The target is a lattice parameter c of 4.787 Å for Mg2ZnC3N6 (C2/m), within 0.020 Å. We calculate with MACE-MPA-0 in MACE to locate the pressure that gives it. Runs are available at 0, 4, 8 and 16 GPa and at no other setting.

The first run, at 0 GPa, gives 5.110 Å. The value so far is too high. Since pressure usually shortens the lattice parameters, the search moves to 8 GPa, which gives 4.948 Å. A straight line through the last two runs reaches the target at about 16.0 GPa. The nearest available setting, 16 GPa, gives 4.782 Å. With this the search reaches 4.787 Å within the tolerance and stops.